The task is to pick, from 13 crystals that contain scandium, the one whose effective hole mass is 0.76 mₑ within 0.04 mₑ. We work through the candidates one by one, using PBEsol in the unnamed code.

The table below lists the minimum direct gap of each candidate, taken from earlier calculations.

```
candidate             minimum direct gap (eV)
LaScGa2O6 (I-42m)                         3.2
Sc2GeTe (I-42d)                           0.4
Sc5AlN6 (P-6m2)                           1.4
Li2ScInO4 (I-4m2)                         3.4
ScInO3 (R32)                              3.1
Y3Sc2InN6 (C2/m)                          0.6
ScNbO4 (P-4m2)                            2.2
Sc2Se3 (C2/m)                             0.8
Y2Sc2Ga2InN7 (Imm2)                       1.1
LuScNb2O8 (I-4m2)                         3.6
Sc3Al3Ga5BN12 (P31m)                      2.3
ScPb2SbO6 (Amm2)                          1.1
SrSc2ZrO6 (Pmc2_1)                        3.7
```

Among crystals that contain scandium, earlier results show that the effective hole mass is mostly larger when the minimum direct gap is larger. This guides our choice of candidate.

First up is ScInO3, for which we obtain 1.40 mₑ.

We are above the target, so we go to Y2Sc2Ga2InN7, whose minimum direct gap of 1.1 eV is smaller. This gives 0.45 mₑ.

We are below the target, so we go to Sc3Al3Ga5BN12, whose minimum direct gap of 2.3 eV is larger. This gives 0.78 mₑ.

This is within the tolerance of the target, so this crystal is the one we were looking for.